### Target Young's modulus: a search over crystals of space group Pmm2

We searched 11 crystals of space group Pmm2 for a Young's modulus of 334.5 GPa within 10.0 GPa, calculating one candidate at a time with PBEsol in GPAW. The table lists the mean nearest-neighbour distance of each candidate, taken from earlier calculations.

```
candidate    mean nearest-neighbour distance (Å)
B4SbAsP2                                    2.02
GaB3As4                                     2.13
AlInAsP                                     2.45
Mg3CdTe2SeS                                 2.58
Al4SbAs3                                    2.49
GaIn3As4                                    2.55
Zn3HgTe2Se2                                 2.53
SiGe                                        2.40
GaInBiAs                                    2.61
CdGeCS                                      2.12
Si3PbC4                                     1.93
```

For crystals of space group Pmm2, earlier results mostly pair a larger mean nearest-neighbour distance with a lower Young's modulus, and this guides the search.

The first candidate is SiGe, with a Young's modulus of 135.9 GPa. Too low. Next is Si3PbC4, with the smaller mean nearest-neighbour distance of 1.93 Å, giving 334.5 GPa. That is within tolerance. This crystal is the one looked for, and the search ends.